For MgGeN2 (Pna2_1), we look for the thickness of a film with (010) faces at which the band gap comes to 2.269 eV within 0.010 eV. All runs use PBEsol and are done in Quantum ESPRESSO. Runs can be done at 6.6, 10, 13.3 and 16.6 Å, but not at any setting in between or beyond.

We start at 10 Å and get 2.170 eV. The value is below the target, but one run alone cannot tell us which way to move. A second run at 6.6 Å gives 2.041 eV. That moved away from the target, so we turn around and try 16.6 Å, which gives 2.266 eV. That is close enough to the target of 2.269 eV, so the search ends after three runs.

For reference, here are all the runs in the order they were carried out.

| thickness (Å) | band gap (eV) |
|---|---|
| 10 | 2.170 |
| 6.6 | 2.041 |
| 16.6 | 2.266 |